# Finding the biaxial strain in the (0001) plane at which AlN (wurtzite) reaches a target density

Target: a density of 3.200 g/cm³ for AlN (wurtzite), within 0.005 g/cm³. Setting to vary: biaxial strain in the (0001) plane. Each value is calculated with PET-MAD-S 1.6 in UPET. Runs are possible only at -0.75, 0, +0.75 and +1.5 %.

The search begins at 0 %, where the value is 3.271 g/cm³. So far the value is too high. Physics helps here: stretching a crystal usually lowers its density. The next run therefore uses +0.75 % and gives 3.234 g/cm³. The last two runs define a straight line. It meets the target at roughly +1.44 %. At +1.5 %, the nearest setting, we get 3.200 g/cm³. That is close enough to 3.200 g/cm³. We stop here.